We want the bulk modulus of AlP (wurtzite) to come to 76.8 GPa, within 0.7 GPa, by changing the share of P replaced by As. Calculations with PBE in VASP 6.6.1 show when it does. The choice is limited to 0, 33.3, 66.7, 83.3 and 100 %, the only settings at which runs can be made.

Start with 100 %: the result is 66.8 GPa. The first result, taken at an end of the range, was too low. That leaves settings on one side only, so we go on with 66.7 %, which yields 71.6 GPa. Draw a straight line through the last two results: it hits the target near 31 %. The nearest setting we can use is 33.3 %, and it gives 76.5 GPa. The result is within the tolerance, so no more runs are needed. The search took three runs.